There are 11 candidates, all crystals of space group Imma. The goal is a Young's modulus of 167 GPa, with a tolerance of 3 GPa. Calculations use rigid-ion Morse in LAMMPS, one crystal at a time.

Earlier calculations give the volume per atom of each candidate:

| candidate | volume per atom (Å³) |
|---|---|
| Mg2ZrO4 | 12.02 |
| ScAlO3 | 9.82 |
| LiTiCrO4 | 10.62 |
| CaZrO3 | 13.19 |
| BaZrTi2O7 | 12.63 |
| CaMnSnO4 | 13.86 |
| MgCoGeO4 | 10.50 |
| ScZnAlO4 | 10.66 |
| TiMnNiO4 | 11.14 |
| MgAl2O4 | 9.12 |
| TiMnZnO4 | 11.30 |

For crystals of space group Imma, volume per atom and Young's modulus tend to move in opposite directions. Earlier results show a larger volume per atom mostly paired with a lower Young's modulus. This steers the choice. First up: MgAl2O4, with a calculated Young's modulus of 279 GPa. Too high. Mg2ZrO4, with a larger volume per atom of 12.02 Å³, comes next. It yields 160 GPa. By a linear estimate, the target lies near a volume per atom of 11.85 Å³. The next candidate is TiMnZnO4 (11.30 Å³), the closest left. It gives 178 GPa. The target of 167 GPa was not reached. The results point to a volume per atom between 11.30 Å³ and 12.02 Å³ for the wanted crystal. This follows from the rule that guided the search. No untried candidate has a volume per atom in that window. The best result was 160 GPa, for Mg2ZrO4.